A crystal with a change in volume per atom of -1.576 % within 0.100 % is sought among 11 bismuth-doped crystals that contain sulfur. The calculations, performed one candidate at a time, employ PBE in the unnamed plane-wave code.

Earlier calculations provide the distance to the site's neighbours for every candidate, as summarised in the following table.

```json
[
  {"candidate": "Zn3SeS2", "crystal structure": "P3m1", "defect": "Bi-doped, cell of 48 atoms", "mean distance to neighbours (Å)": 2.6312},
  {"candidate": "Sb4Te4SeS", "crystal structure": "P1", "defect": "Bi-doped, cell of 30 atoms", "mean distance to neighbours (Å)": 3.0595},
  {"candidate": "Mg4Te3S", "crystal structure": "P3m1", "defect": "Bi-doped, cell of 32 atoms", "mean distance to neighbours (Å)": 2.8658},
  {"candidate": "Cu2HgSnS4", "crystal structure": "I-42m", "defect": "Bi-doped, cell of 32 atoms", "mean distance to neighbours (Å)": 2.6692},
  {"candidate": "Sn3Te2S", "crystal structure": "P-3m1", "defect": "Bi-doped, cell of 24 atoms", "mean distance to neighbours (Å)": 3.1975},
  {"candidate": "ZnS", "crystal structure": "R3m", "defect": "Bi-doped, cell of 40 atoms", "mean distance to neighbours (Å)": 2.6214},
  {"candidate": "La4MgS6O", "crystal structure": "P6_3mc", "defect": "Bi-doped, cell of 48 atoms", "mean distance to neighbours (Å)": 2.8943},
  {"candidate": "Rb2MnS2", "crystal structure": "Ibam", "defect": "Bi-doped, cell of 30 atoms", "mean distance to neighbours (Å)": 2.8476},
  {"candidate": "Cd2SeS", "crystal structure": "Pm", "defect": "Bi-doped, cell of 32 atoms", "mean distance to neighbours (Å)": 2.8546},
  {"candidate": "Mg4ZnHgSe2S4", "crystal structure": "Cm", "defect": "Bi-doped, cell of 24 atoms", "mean distance to neighbours (Å)": 2.7776},
  {"candidate": "MgCd4Te4S", "crystal structure": "Cm", "defect": "Bi-doped, cell of 50 atoms", "mean distance to neighbours (Å)": 2.8663}
]
```

Among bismuth-doped crystals that contain sulfur, previous calculations indicate that a larger distance to the site's neighbours generally accompanies a smaller change in volume per atom, and the selection is made accordingly. We begin with Bi-doped Mg4Te3S, for which the change in volume per atom comes out as 0.502 %. The value lies above the target. The next candidate, Bi-doped Sb4Te4SeS, has a larger distance to the site's neighbours of 3.0595 Å and gives -1.587 %. This crystal is therefore the one sought, and the search ends after two runs.